A crystal with the target band gap among crystals that contain sulfur

This entry records a search among 14 crystals that contain sulfur for a band gap of 1.853 eV, within 0.100 eV. I run r2SCAN+D3(BJ) in VASP 6.6.1 for one candidate at a time. I used structures relaxed with PBEsol as input for these calculations. For each candidate the table gives the known mean atomic mass.

```
candidate,structure,mean atomic mass (u)
Al2GaInSe2S4,Pm,52
GaCdBiS4,I-4,74
Eu2TeS,P4/mmm,116
HgS,P3_121,116
Ce2SO2,P-3m1,69
Au8S,F-43m,179
Mg2Pb3SeS4,Imm2,88
ZnS,zinc blende,49
Bi2SCl2O,P-4m2,89
MgZn3S4,P3m1,44
Ba3SnS5,I4/mcm,77
SnS2,Fd-3m,61
Mg3Te2S,P-3m1,60
CdHgSeS,P3m1,106
```

In earlier results for crystals that contain sulfur, the mean atomic mass and the band gap mostly move in opposite directions, with a higher mean atomic mass usually meaning a smaller band gap. This guides my choice. The first run, on HgS, gives 0.000 eV. Too low, so I move to a lower mean atomic mass and pick Al2GaInSe2S4 (52 u). The result is 1.188 eV. To bring the value up I go to a lower mean atomic mass: MgZn3S4 at 44 u gives 2.968 eV. To bring the value down I go to a higher mean atomic mass: ZnS at 49 u gives 2.795 eV. After four runs, I have not found a suitable crystal. The results and the search rule place the wanted mean atomic mass between 49 u and 52 u, and no remaining candidate lies there. Al2GaInSe2S4 came closest, with 1.188 eV.